Which of 17 crystals of three elements has a minimum direct gap of 2.401 eV, to within 0.300 eV? Each candidate is calculated in turn with LDA in SIESTA 5.4.2. The mean nearest-neighbour distance of each candidate, known from earlier calculations, is listed below.

| candidate | structure | mean nearest-neighbour distance (Å) |
|---|---|---|
| Li3VO4 | Pnma | 1.78 |
| SnBi2Te4 | R-3m | 3.09 |
| RbMgF3 | cubic perovskite | 2.16 |
| VFeSb | half-Heusler | 2.47 |
| NaAgSe | P4/nmm | 2.76 |
| ZnCd3Te4 | Cm | 2.71 |
| Ga5InN6 | Cm | 1.94 |
| ZnPbS2 | Pmmn | 2.56 |
| Sr2ZrO4 | I4/mmm | 2.14 |
| CuAgO | Cmcm | 1.99 |
| LiInS2 | P3m1 | 2.38 |
| MgZnS2 | R-3m | 2.23 |
| HgPb3S4 | R-3m | 2.86 |
| KHF2 | I4/mcm | 1.52 |
| Sr4Te3Se | Pm-3m | 3.22 |
| AlBN2 | P-6m2 | 1.65 |
| RbLiS | P4/nmm | 2.74 |

For crystals of three elements, previous results suggest that the minimum direct gap is mostly smaller when the mean nearest-neighbour distance is larger, and the candidates are chosen with this in mind.

The first candidate is KHF2, with a minimum direct gap of 7.321 eV. This is too high, so a crystal with a larger mean nearest-neighbour distance is tried next: ZnCd3Te4, whose mean nearest-neighbour distance is 2.71 Å. It gives 0.773 eV. The last two results, joined by a straight line, reach the target at a mean nearest-neighbour distance of approximately 2.41 Å. The next candidate is therefore LiInS2 (2.38 Å), giving 0.611 eV. Contrary to the rule of thumb, LiInS2 takes the value further from the target. Evidently the mean nearest-neighbour distance is not the only factor. As the result is too low, the search moves to a smaller mean nearest-neighbour distance, choosing CuAgO (1.99 Å). This gives 0.980 eV. The value is below the target. The next candidate has a smaller mean nearest-neighbour distance: AlBN2, at 1.65 Å, which gives 2.245 eV. That matches the target of 2.401 eV, and the search stops after five runs.